# Reaching a wanted volume per atom in Si7C (P3m1) by adjusting the pressure

Our aim is to find the pressure at which Si7C (P3m1) has a volume per atom of 17.07 Å³, within 0.05 Å³. To this end we carry out a series of PBEsol calculations in VASP 6.6.1. In answering this, we are restricted to the settings at which a run can be made, namely 0, 1.5, 3 and 6 GPa.

The first run, at 0 GPa, gives 17.47 Å³. We know that pressure lowers the volume per atom. With the current value too high, this points us toward 1.5 GPa, and the run there gives 17.21 Å³.

By a linear estimate from the last two runs, the target should lie at about 2.3 GPa. The run at 3 GPa, the nearest setting available, gives 16.97 Å³. The neighbouring settings 1.5 GPa and 3 GPa give results on either side of the target of 17.07 Å³, yet neither falls within the tolerance. The closer of the two is 3 GPa, with 16.97 Å³, and a straight line between the two results would reach the target at about 2.4 GPa.